Among 12 films with (100) faces that contain phosphorus, one with a work function of 3.868 eV, within 0.060 eV, was sought by calculating candidates in sequence with VASP 6.6.1 and r2SCAN.

Earlier calculations give the mean nearest-neighbour distance for every candidate, as shown below.

| candidate | crystal structure | film | mean nearest-neighbour distance (Å) |
|---|---|---|---|
| CrP2(100) | C2/m | 3.5 Å | 2.2726 |
| KNi2Sb2P2(100) | Immm | 6.3 Å | 2.3971 |
| GaRu2P(100) | P2_1 | 14.1 Å | 2.3281 |
| ZrNiP2(100) | P4/nmm | 5.4 Å | 2.3673 |
| CoP(100) | Pnma | 5.0 Å | 2.1631 |
| NbAsP(100) | C2/m | 11.9 Å | 2.4458 |
| ZrCuSiP(100) | P4/nmm | 5.3 Å | 2.4315 |
| NbP2(100) | C2/m | 11.6 Å | 2.4069 |
| P3N5(100) | Imm2 | 5.2 Å | 1.5634 |
| LuCoCuP2(100) | I-4m2 | 3.8 Å | 2.2689 |
| TaAsP(100) | C2/m | 8.0 Å | 2.5019 |
| SrSnP(100) | P4/nmm | 8.6 Å | 2.6310 |

Among films with (100) faces that contain phosphorus, a larger mean nearest-neighbour distance has mostly gone with a smaller work function in earlier results. This guided the choice of candidates.

1. I began with NbP2(100), which gave 3.711 eV.
2. To bring the value up, I chose GaRu2P(100), whose mean nearest-neighbour distance is smaller at 2.3281 Å. Its result was 4.638 eV.
3. I estimated the required mean nearest-neighbour distance at about 2.3936 Å with a straight line through the last two points. KNi2Sb2P2(100), at 2.3971 Å, was the closest match left and gave 3.880 eV.

That places the crystal within the tolerance, and the search among the candidates ended there.